The task is to find which of 12 crystals of space group I4/mmm comes to an elastic constant C33 of 144 GPa, allowing 6 GPa. The candidates are calculated with MACE-MPA-0 in MACE, one at a time.

The mean nearest-neighbour distance of each candidate is already known from earlier calculations and is listed in the table below.

| candidate | mean nearest-neighbour distance (Å) |
|---|---|
| Al3Fe2 | 2.436 |
| CsTi2P2 | 2.734 |
| CoAuSn | 2.673 |
| LiAu8 | 2.870 |
| ZrMn4Al8 | 2.577 |
| YMnBi2 | 3.022 |
| Ba2TiO4 | 2.224 |
| Sn5Te4Se | 3.119 |
| Pb5Se4S | 3.062 |
| K5Sr2Bi3 | 3.621 |
| Nb2CrN3 | 2.110 |
| Pd8Mo | 2.726 |

For crystals of space group I4/mmm, previous calculations suggest that a larger mean nearest-neighbour distance usually goes together with a smaller value of the elastic constant C33. The search made use of this trend.

1. The first candidate is CsTi2P2, and its elastic constant C33 comes out as 68 GPa.
2. Since the result is below the target, a crystal with a smaller mean nearest-neighbour distance is chosen next. This is ZrMn4Al8, whose mean nearest-neighbour distance is 2.577 Å, and it gives 179 GPa.
3. A straight line through the two latest results points to a mean nearest-neighbour distance near 2.627 Å. The remaining candidate closest to this is CoAuSn (2.673 Å). The calculation yields 147 GPa.

This is within the tolerance of the target, so this crystal is the one that was looked for.